For ZnS (wurtzite), the aim is a longitudinal speed of sound of 5.563 km/s, within 0.020 km/s, by adjusting the pressure. Each run is calculated with PBEsol in VASP. No settings other than 0, 2.5, 5 and 10 GPa were accessible to the calculations.

Starting at 0 GPa, the result is 5.424 km/s.

The value from the first run, made at an extreme setting, lies below the target. With the search thus confined to one side, 5 GPa follows and gives 5.676 km/s.

Drawn through the last two runs, a straight line meets the target at about 2.8 GPa. The next run is at 2.5 GPa, the nearest setting, and gives 5.568 km/s.

This falls within the tolerance, which concludes the search.

The following table gives all runs in the order of their execution.

```
pressure (GPa)  longitudinal speed of sound (km/s)
0                                            5.424
5                                            5.676
2.5                                          5.568
```